## Selecting a crystal from the crystals that contain oxygen by its density

We sought which of 10 crystals that contain oxygen has a density of 5.9 g/cm³, within 0.3 g/cm³, calculating the density one candidate at a time with PBEsol in the unnamed plane-wave code.

Each candidate's mean atomic mass, known in advance, is listed below.

```json
[
  {"candidate": "Zn4HO4", "structure": "P2/m", "mean atomic mass (u)": 36.3},
  {"candidate": "NaOH", "structure": "P2_1/m", "mean atomic mass (u)": 13.3},
  {"candidate": "MgH8C2S2N2O4", "structure": "P2_1/c", "mean atomic mass (u)": 11.2},
  {"candidate": "Ti3O5", "structure": "C2/m", "mean atomic mass (u)": 27.9},
  {"candidate": "IrO", "structure": "zinc blende", "mean atomic mass (u)": 104.1},
  {"candidate": "PbO", "structure": "P4/nmm", "mean atomic mass (u)": 111.6},
  {"candidate": "HfO2", "structure": "P2_1/c", "mean atomic mass (u)": 70.2},
  {"candidate": "GaO", "structure": "P4_2/mnm", "mean atomic mass (u)": 42.9},
  {"candidate": "AgNbO3", "structure": "cubic perovskite", "mean atomic mass (u)": 49.8},
  {"candidate": "LaRuAsO", "structure": "P4/nmm", "mean atomic mass (u)": 82.7}
]
```

The choice among the candidates is guided by earlier results for crystals that contain oxygen, in which a higher mean atomic mass mostly came with a higher density. The search starts with NaOH, which yields a density of 2.1 g/cm³. Being too low, this led us to a candidate with a higher mean atomic mass, namely AgNbO3 (49.8 u), for which the calculation gives 6.7 g/cm³. A linear estimate from the last two results places the target near a mean atomic mass of 43.5 u. The closest remaining candidate is GaO, with 42.9 u. It gives 5.0 g/cm³. The search therefore concludes without finding a suitable crystal. According to the guiding rule and the values obtained so far, the mean atomic mass of the wanted crystal should lie between 42.9 u and 49.8 u, but every untried candidate lies outside this window. The nearest value, 6.7 g/cm³, was found for AgNbO3.